The question is which strain along [11-20] under uniaxial stress brings the uniaxial stress of WMoSe2S2 (P3m1) to −3.335 GPa, within 0.300 GPa. Each run uses GFN1-xTB in tblite. Available settings for runs: -2, -1, +1 and +2 %, and none in between.

Starting at +2 % gives 2.905 GPa.

It is known that more stretching needs more tensile stress. With the current value too high, the next setting is +1 %, giving 1.517 GPa.

A straight line through the last two runs reaches the target at about −2.5 %. The nearest available setting, −2 %, gives −3.462 GPa.

The result lies within tolerance, and the search is complete after three runs.